Which of the crystals of space group R3 comes closest to the wanted band gap on the k-point mesh

The search concerns 10 crystals of space group R3. The aim is to find one with a band gap on the k-point mesh of 0.43 eV ± 0.09 eV, calculating the candidates one at a time with PBE+U in VASP. Zero stands for any gap under 0.1 eV.

The table lists the formation energy of each candidate, taken from earlier calculations.

| candidate | formation energy (eV/atom) |
|---|---|
| Mn2InBiO6 | −1.862 |
| Co2RhSbO6 | −1.456 |
| MgVSb2O6 | −2.180 |
| V2MnCoO6 | −2.119 |
| MgTi2MnO6 | −3.165 |
| CaVSb2O6 | −2.241 |
| ScFe2BiO6 | −2.216 |
| FeCo2MoO6 | −1.576 |
| Fe3Co3B4O12 | −2.061 |
| Cr3InO6 | −2.232 |

For crystals of space group R3, earlier results indicate that the band gap on the k-point mesh is mostly smaller where the formation energy is higher. This serves as a guide. MgVSb2O6 is calculated first and gives a band gap on the k-point mesh of 1.53 eV. A value above the target calls for a higher formation energy. The choice is FeCo2MoO6, whose formation energy is −1.576 eV/atom, and its result is 0.43 eV. This is the crystal sought. The search ends after two runs.